Calculations with PBEsol in VASP 6.6.1 are used to find the biaxial strain in its plane at which WSe2 (single layer) has a mean nearest-neighbour distance of 2.5311 Å. A deviation of up to 0.0010 Å is accepted. The search is limited to the settings -1, 0, +1 and +2 %, since runs are possible there and nowhere else.

The first setting is 0 %, and it gives 2.5213 Å. So far the result is too low. It is known that stretching a crystal usually moves its atoms apart. This points to +1 % as the next setting, which gives 2.5271 Å. By a linear estimate from the last two runs, the target lies at about +1.7 %. The next run uses the nearest setting, +2 %, and gives 2.5334 Å. Among the available settings, none hits the target. The results for +1 % and +2 % bracket 2.5311 Å, and these two settings are neighbours. The better of them is +2 %, with 2.5334 Å. By linear interpolation, the target would be reached at roughly +1.6 %.